At what biaxial strain in the (001) plane does the Fermi velocity of YNiC2 (Amm2) come to 3.707 ×10⁵ m/s, within 0.020 ×10⁵ m/s? Calculations with LAK in VASP 6.6.1 answer this. The computed data cover only the settings -3, -2, -1 and 0 %.

At 0 % the result is 3.982 ×10⁵ m/s. Since the result at the extreme setting was already too high, the search continues on the one remaining side with -1 %, which gives 3.853 ×10⁵ m/s. A linear estimate places the target at about -2.1 %. The run at the nearest setting, -2 %, yields 3.720 ×10⁵ m/s. The result matches the target of 3.707 ×10⁵ m/s within the tolerance, so the search ends after three runs.